For Pt2Si (I4/mmm), the question is which biaxial strain in the (001) plane yields a strain normal to the plane of 3.1 %, within 0.4 %. The answer is sought through PBE calculations performed with CP2K 2026.2. Results can be obtained at -3, -1.5, +1.5 and +3 %. Intermediate or additional settings are not available.

The search begins at +1.5 %, which gives -1.8 %.
At this stage the result is too low. It is known that a crystal that is stretched in a plane usually gets thinner across it. The search therefore moves to -1.5 %, where the value is 1.8 %.
A linear estimate from the last two results places the target near -2.6 %. At -3 %, the closest setting available, the value is 3.8 %.
The results for the adjacent settings -3 % and -1.5 % enclose the target of 3.1 %, yet both lie outside the tolerance. The search thus ends without a match. The better of the two is -3 %, at 3.8 %. Linear interpolation between the results indicates a crossing at about -2.5 %.

Table of all runs, listed in the order of execution:

| strain (%) | normal strain (%) |
|---|---|
| 1.5 | -1.8 |
| -1.5 | 1.8 |
| -3 | 3.8 |